Which of 11 crystals of space group Pmmm has a density of 6.580 g/cm³, within 0.200 g/cm³? The density is calculated for one candidate at a time with PBEsol in VASP.

Each candidate's mean atomic mass, known beforehand, is given in the table below.

```
candidate    mean atomic mass (u)
ZrTi2WO8                    41.57
Hf2NbWGe8                  101.23
MnFeNiPt                    91.14
MnFe2Pd3                    80.98
Cd2Co3Ni3N2                 60.57
Nb2AlCu                     69.09
ZrCo7Si8                    45.53
Al8Co3Ir5                   84.61
AlFeNiRh                    61.11
ZrHfTa2Si4                  92.99
TiTaPtRu                   131.24
```

Earlier results for crystals of space group Pmmm show that those with a higher mean atomic mass mostly have a higher density. This guides the choice of candidate. For Nb2AlCu, the first candidate, the density comes out at 7.425 g/cm³. With the result above the target, Cd2Co3Ni3N2 follows, having a mean atomic mass of 60.57 u, which is lower. Its result is 9.206 g/cm³. The result for Cd2Co3Ni3N2 moved away from the target, against the rule of thumb, so the mean atomic mass evidently does not decide the matter alone. With the result above the target, ZrTi2WO8 follows, having a mean atomic mass of 41.57 u, which is lower. Its result is 6.126 g/cm³. From the last two results, a linear estimate suggests a mean atomic mass of about 44.37 u. The remaining candidate nearest to this is ZrCo7Si8 (45.53 u), giving 6.614 g/cm³. The target is met by ZrCo7Si8, at 6.614 g/cm³, after four runs.